### Screening of crystals of space group P2/m for a chosen maximum zone-centre phonon frequency without LO shift

Target: a maximum zone-centre phonon frequency without LO shift of 207.1 cm⁻¹, within 20.0 cm⁻¹. Candidates: 9 crystals of space group P2/m. Each is calculated in turn with MACE-MPA-0 in MACE. The following table gives the volume per atom of the candidates. These values come from earlier calculations.

| candidate | volume per atom (Å³) |
|---|---|
| Co3PtTe4 | 19.1 |
| Y6ScInN8 | 14.2 |
| LiLaZrTiO6 | 12.7 |
| CdCoPt2O4 | 12.4 |
| Ti3Al2Cu | 15.6 |
| Hf3NbO8 | 12.7 |
| FeNi2Pt | 12.6 |
| Hg4Te2SeS | 26.4 |
| K6BrCl5 | 33.5 |

For crystals of space group P2/m, earlier results link the volume per atom to the maximum zone-centre phonon frequency without LO shift. A larger volume per atom mostly means a lower maximum zone-centre phonon frequency without LO shift. Candidates are chosen accordingly.

Run 1: Ti3Al2Cu. Result: 316.2 cm⁻¹. Since the value is too high, Hg4Te2SeS follows. Its volume per atom of 26.4 Å³ is larger. The calculation gives 134.2 cm⁻¹. The last result is too low. A crystal with a smaller volume per atom is next. This is Co3PtTe4, with a volume per atom of 19.1 Å³. It gives 198.7 cm⁻¹. This crystal matches the target of 207.1 cm⁻¹. The search is complete after three runs.